# Exercise: the share of Pb replaced by Cd that gives PbS (rock salt) a chosen maximum zone-centre vibration frequency

Exercise: at which share of Pb replaced by Cd does the maximum zone-centre vibration frequency of PbS (rock salt) reach 159.7 cm⁻¹, within 8.0 cm⁻¹? Calculations with r2SCAN in the unnamed code answer this. The available settings are limited to 0, 25, 50, 75 and 100 %.

A first run at 50 % yields 178.8 cm⁻¹. This is too high, and one run cannot show which way to go, so a second run is made at 0 %. It gives 96.7 cm⁻¹. Between 0 % and 50 % the result crosses the target, so the next setting is 25 %. It gives 136.9 cm⁻¹. Neither 25 % nor 50 % is within the tolerance, although 159.7 cm⁻¹ lies between their results. Of the two, 50 % is closer, with 178.8 cm⁻¹. Straight-line interpolation puts the target at about 39 %.